The question was at which pressure the volume per atom of RbLuAsI (R3m) reached 30.7 Å³, within 0.2 Å³. It was answered with MACE-MPA-0 calculations in MACE 0.3.16. Runs were available for 0, 1, 2 and 4 GPa, and only for these.

Starting at 0 GPa, the calculation returned 34.5 Å³. The result up to this point was too high, and pressure lowers the volume per atom. The search accordingly moved to 2 GPa, where the value was 32.3 Å³. From the last two runs, a linear estimate placed the target near 3.5 GPa. Since 4 GPa was the closest available setting, it was used, giving 30.7 Å³. The result lay within the tolerance of the target, so no further runs were made.